# Step by step: matching a target effective hole mass among crystals of two elements

The task is to pick, from 9 crystals of two elements, a crystal whose effective hole mass is 0.496 mₑ, give or take 0.010 mₑ. Each candidate is calculated in turn with optB88-vdW, using VASP.

Earlier calculations give us the band gap of every candidate. These values are collected in the following table.

| candidate | structure | band gap (eV) |
|---|---|---|
| Si3Ge2 | R-3m | 0.6 |
| CaSe | rock salt | 2.1 |
| ZnS | zinc blende | 2.0 |
| GaN | wurtzite | 1.8 |
| AlSb | zinc blende | 1.2 |
| CaS | rock salt | 2.4 |
| HfSe2 | CdI2 type | 0.5 |
| MgS | rock salt | 2.8 |
| TiO2 | I4_1/amd | 2.0 |

When we choose among the candidates, a pattern from earlier results helps. In crystals of two elements, those with a larger band gap mostly also have a larger effective hole mass. Our first choice is MgS, and the calculation gives 0.513 mₑ. The result is above the target. Moving to a smaller band gap leads to CaS, whose band gap is 2.4 eV. The calculation gives 0.502 mₑ. Because this result is within the tolerance, this crystal is the one we were looking for.